At which biaxial strain in the (001) plane does AlInP2 (P-4m2) reach a density of 3.745 g/cm³, within 0.005 g/cm³? This is determined by calculations with PET-OMAD-S in UPET. Calculations are available only at -1, 0, +1 and +2 %.

Run 1: 0 %, result 3.711 g/cm³.

-1 % is chosen next. The value so far is too low, and stretching a crystal usually lowers its density. The run with -1 % gives 3.745 g/cm³.

The result matches 3.745 g/cm³ within the tolerance. The search ends after two runs.